## Search for a given Young's modulus among crystals of space group Cm

The aim is to identify, among 11 crystals of space group Cm, a crystal whose Young's modulus is 199.6 GPa within 9.0 GPa. Calculations with PET-OMAD-S in UPET are performed on one candidate at a time. The volumes per atom of the candidates are known from previous calculations and are given below.

```
candidate     volume per atom (Å³)
YScAlN3                      11.25
AlGa6Sb2As5                  24.30
TaNbC2                       10.99
Al2AsP                       21.62
Sb4AsPS4                     22.86
MgZnO2                       11.86
Al2GaIn2As4P                 24.24
ScGa5N6                      11.83
Zn4TeSe3                     23.72
AlIn5As6                     27.28
HfSi2Ge3                     19.89
```

In crystals of space group Cm, a larger volume per atom has usually been associated with a lower Young's modulus. This observation, limited to crystals of space group Cm, guides the order in which candidates are examined.

The initial candidate, AlGa6Sb2As5, gives a value of 85.6 GPa.

Since the value falls short of the target, the search turns to a crystal with a smaller volume per atom, namely Al2AsP (21.62 Å³). The result is 99.1 GPa.

As the result is too low, MgZnO2 is chosen next, its volume per atom of 11.86 Å³ being smaller. It produces 111.2 GPa.

Because this value is below the target, the next calculation concerns YScAlN3, whose volume per atom is smaller, at 11.25 Å³. It returns 288.1 GPa.

Since the value exceeds the target, the search turns to a crystal with a larger volume per atom, namely ScGa5N6 (11.83 Å³). The result is 205.9 GPa.

The value lies within the tolerance of the target, and the crystal sought has been identified after five runs.